The aim is to find which of 12 films that contain scandium has a minimum direct gap of 1.152 eV, within 0.100 eV. The minimum direct gap is calculated for one candidate at a time with PBEsol in the unnamed code.

The mean nearest-neighbour distance of each candidate is known from earlier calculations and is listed in the table below.

```
candidate              crystal structure                    film  mean nearest-neighbour distance (Å)
Sc2AlInN4(11-20)                    R-3m                   4.7 Å                                2.042
ScZnGaO4(11-20)                      R3m                   8.2 Å                                1.926
Sc2Si2O7(110)                       C2/m                   5.1 Å                                1.706
Sc4AlN5(100)                        I4/m                   6.9 Å                                2.049
Sc5Al5In10As4N16(010)                  –  8 Å, As at the surface                                2.031
Sc2O3(100)                          C2/m                  11.3 Å                                2.036
ScHfTaO6(100)                     P4_2nm                   7.2 Å                                1.950
ScPdSb(110)                 half-Heusler                   4.4 Å                                2.570
YSc3InN5(110)                       I4mm                   4.6 Å                                2.164
ScInCu2O4(11-20)                   P-3m1                   4.9 Å                                1.869
ScGa3C3(11-20)                     P-6m2                   6.9 Å                                1.984
Sc2InN3(10-10)                     P-3m1                  11.2 Å                                2.118
```

For films that contain scandium, earlier results show that a larger mean nearest-neighbour distance mostly goes with a smaller minimum direct gap, and the choice of candidates followed this trend.

We start with Sc2Si2O7(110), which gives a minimum direct gap of 3.772 eV.

The value lies above the target. The next candidate, Sc2InN3(10-10), has a larger mean nearest-neighbour distance of 2.118 Å and gives 0.401 eV.

A straight line through the last two results suggests a mean nearest-neighbour distance near 2.026 Å. Of those remaining, Sc5Al5In10As4N16(010) (2.031 Å) is closest, and it gives 1.074 eV.

This crystal is therefore the one the search was looking for.